# Search for a density target among crystals that contain germanium

Among 14 crystals that contain germanium, a crystal is sought whose density is 6.4 g/cm³ ± 0.3 g/cm³. Candidates are calculated one by one with r2SCAN in GPAW. The following table gives the known mean atomic mass of all candidates.

```json
[
  {"candidate": "LiCd2Ge (F-43m)", "mean atomic mass (u)": 76},
  {"candidate": "Ge2C (P3m1)", "mean atomic mass (u)": 52},
  {"candidate": "Ge2N2O (Cmc2_1)", "mean atomic mass (u)": 38},
  {"candidate": "TaPtGe (P4/nmm)", "mean atomic mass (u)": 150},
  {"candidate": "Ge2TeS (P4/mmm)", "mean atomic mass (u)": 76},
  {"candidate": "Si3Ge (P-4m2)", "mean atomic mass (u)": 39},
  {"candidate": "Ge5Se3S2 (Immm)", "mean atomic mass (u)": 66},
  {"candidate": "Ge2Sn2TeSe3 (P4/mmm)", "mean atomic mass (u)": 93},
  {"candidate": "GeSn2Se3 (P-3m1)", "mean atomic mass (u)": 91},
  {"candidate": "Ge3C5 (Cm)", "mean atomic mass (u)": 35},
  {"candidate": "W4Si5Ge3 (Cm)", "mean atomic mass (u)": 91},
  {"candidate": "Co4SiGe3 (R3)", "mean atomic mass (u)": 60},
  {"candidate": "HfNiGe (Pnma)", "mean atomic mass (u)": 103},
  {"candidate": "GeSn3 (Cc)", "mean atomic mass (u)": 107}
]
```

In earlier results for crystals that contain germanium, the density mostly rises with the mean atomic mass: a higher mean atomic mass goes with a higher density. The candidates are chosen accordingly.

1. The first run, on TaPtGe, yields 14.6 g/cm³.
2. The value is above the target, which calls for a lower mean atomic mass. Ge5Se3S2, at 66 u, gives 5.2 g/cm³.
3. The value is below the target, which calls for a higher mean atomic mass. LiCd2Ge, at 76 u, gives 6.5 g/cm³.

With this result the crystal matches the target of 6.4 g/cm³ within the tolerance, and the search stops.